Among 10 crystals that contain antimony I want to find one with a maximum zone-centre phonon frequency without LO shift of 946.79 cm⁻¹, within 20.00 cm⁻¹. The maximum zone-centre phonon frequency without LO shift is computed with SevenNet-0 in SevenNet for one candidate after another. I start from the volume per atom of the candidates, which is known from earlier calculations:

| candidate | volume per atom (Å³) |
|---|---|
| TaSbO4 (I-4m2) | 15.5 |
| Ba4Sb3 (I-43d) | 42.4 |
| TiNi2Sb (P6_3/mmc) | 15.0 |
| Y4NbBi2SbS14 (C2/m) | 24.5 |
| Ca3SbPO8 (R3m) | 13.6 |
| AlGaSbP (Pmm2) | 24.9 |
| Ba2BiSbS6 (C2/m) | 27.6 |
| Al2Ga3Sb2As3 (I-4m2) | 26.1 |
| Ca2MgSbN (P4/mmm) | 21.0 |
| NiSnSb2 (R3m) | 28.8 |

I rely on a pattern seen earlier for crystals that contain antimony: those with a larger volume per atom mostly show a lower maximum zone-centre phonon frequency without LO shift. Starting with TaSbO4, I get 569.84 cm⁻¹. Too low, then. I move to Ca3SbPO8, whose volume per atom is smaller at 13.6 Å³, and get 960.39 cm⁻¹. This is near enough to 946.79 cm⁻¹, and I take this crystal as the one sought.